Finding the biaxial strain in the (0001) plane at which CdGeO3 (R-3c) reaches a target band gap

The task is set for CdGeO3 (R-3c). At which biaxial strain in the (0001) plane does its band gap come to 0.95 eV, within 0.03 eV? Calculations with PBEsol in GPAW are used to answer this. Calculations can be carried out at -2, -1, 0, +1 and +2 %, and at no other settings.

The starting point is 0 %. There, 1.08 eV is found. This result is too high. To find the direction, a second run is needed. At +2 %, it gives 0.81 eV. By a linear estimate, about +1.0 % is needed. This is rounded to +1 %. There, 0.95 eV is obtained. With this, the tolerance is met after three runs. No further runs are made.